# Tuning the mean nearest-neighbour distance of AlB7P8 (P-6m2) by pressure

The aim was to find the pressure at which the mean nearest-neighbour distance of AlB7P8 (P-6m2) came to 1.875 Å, within 0.001 Å. The runs used PBE+D3(BJ) in VASP. Only a fixed set of settings was available for the simulations: 0, 2, 4 and 6 GPa.

A first calculation at 0 GPa yielded 1.882 Å. With the current value too high, the search drew on a basic fact: pressure usually brings the atoms closer together. Following it, the next run was made at 2 GPa and gave 1.875 Å. That settled it. The result lay within the tolerance, and two runs had been enough.